For Sc3In2N5 (R-3m), the biaxial strain in the (0001) plane is to be found at which the effective electron mass equals 0.66 mₑ to within 0.01 mₑ. The question is answered by calculations with PBEsol, using VASP 6.6.1. No settings other than -3, -1.5, 0, +1.5 and +3 % were considered in the calculations.

At 0 %, the first run yields 0.59 mₑ. The result lies below the target. To find the direction, a second run is performed at +3 %, which yields 0.66 mₑ. The target of 0.66 mₑ is met at +3 %, with 0.66 mₑ, after two runs.